Among 8 films with (110) faces, we look for an electron affinity of 2.070 eV, allowing 0.100 eV. Candidates are calculated one after another with r2SCAN+D4 in VASP. The geometries used here come from earlier relaxations with r2SCAN. Earlier calculations give the band gap of each candidate, listed below.

| candidate | crystal structure | film | band gap (eV) |
|---|---|---|---|
| KCl(110) | CsCl type | 15.9 Å | 5.139 |
| ZnS(110) | zinc blende | 11.4 Å | 2.932 |
| SiO2(110) | rutile | 8.9 Å | 4.386 |
| NaHS(110) | P2_1/m | 8.7 Å | 3.925 |
| Ca2AuN(110) | Cmcm | 6.8 Å | 0.263 |
| LaSO(110) | Cmce | 10.7 Å | 2.213 |
| HgCdTe2(110) | Pmc2_1 | 11.9 Å | 1.089 |
| RbBr(110) | rock salt | 9.9 Å | 4.478 |

Earlier results for films with (110) faces show that those with a larger band gap mostly have a smaller electron affinity, which guides our choice among them.

1. The first result, for RbBr(110), is 1.243 eV.
2. The value is too low, and ZnS(110), having a smaller band gap of 2.932 eV, is therefore examined. It gives 3.388 eV.
3. The last two results point, on a straight line, to a band gap of about 3.882 eV. The nearest remaining crystal is NaHS(110), with 3.925 eV, giving 1.345 eV.

The search ends without a hit. Going by the results so far and the rule we followed, the band gap of the wanted crystal should lie between 2.932 eV and 3.925 eV. None of the untried candidates meets this. For reference, the nearest result was 1.345 eV, for NaHS(110).